The question addressed was at what pressure the lattice parameter c of ZnF2 (rutile) would be 3.0915 Å, with a tolerance of 0.0030 Å. It was answered by a series of PET-MAD-S 1.6 calculations in UPET. Only the settings 0, 4, 8 and 16 GPa were accessible to the calculations.

The first run, at 0 GPa, gave 3.1294 Å. The current value was too high, and because pressure usually shortens the lattice parameters, the search turned to the side this implied. At 4 GPa the result was 3.1105 Å.

The last two results, joined by a straight line, pointed to roughly 8.0 GPa. Since 8 GPa was the nearest available setting, the run was made there, giving 3.0926 Å. This value satisfied the tolerance set for the target, and the search finished after three runs in total.